The aim was to identify, among 12 crystals that contain tellurium, a crystal whose elastic constant C11 is 260.8 GPa to within 2.0 GPa, with each candidate calculated in turn by r2SCAN in GPAW 26.7.0. For each candidate, the table below gives the volume per atom obtained in earlier calculations.

| candidate | volume per atom (Å³) |
|---|---|
| Cd2HgTe2Se (I-4m2) | 33.02 |
| HgTe (wurtzite) | 35.63 |
| Cd2HgTe2S (P3m1) | 31.80 |
| ZnCdTe2 (P3m1) | 31.63 |
| HgTe (P3_121) | 32.17 |
| TiOsTe (half-Heusler) | 19.13 |
| Zn3HgTe4 (P3m1) | 30.06 |
| HgCdTe2 (P6_3mc) | 35.27 |
| Zn4TeSe3 (P-43m) | 23.98 |
| HgTe (zinc blende) | 35.53 |
| InTlTe2 (I4/mcm) | 33.79 |
| Mg2AlCuTe4 (I-42m) | 30.48 |

In earlier results for crystals that contain tellurium, crystals with a larger volume per atom mostly had a lower elastic constant C11, which guides the selection here. Calculated first, InTlTe2 has an elastic constant C11 of 35.5 GPa. With the result below the target, we turned to TiOsTe, whose volume per atom of 19.13 Å³ is smaller, and found 262.2 GPa. With this result, the search has found the crystal it was looking for, after two runs.